Al2O3 (R-3c): adjusting biaxial strain in the (0001) plane to reach a required minimum direct gap

The task is to find the biaxial strain in the (0001) plane at which Al2O3 (R-3c) has a minimum direct gap of 8.49 eV, to within 0.03 eV. Calculations with G0W0@PBE, run in VASP, are used for this. The crystal structures were relaxed beforehand with PBEsol. Calculations are available only at the following settings: -0.5, 0, +0.5 and +1 %.

We begin at 0 %, which yields 8.84 eV. The value is above the target. Since a single point gives no direction, a second run follows at +0.5 %. It gives 8.66 eV.

The last two results, joined by a straight line, meet the target at about +0.97 %. At +1 %, the available setting closest to this, the result is 8.48 eV. With 8.48 eV at +1 %, the target of 8.49 eV is met. In all, three runs were made.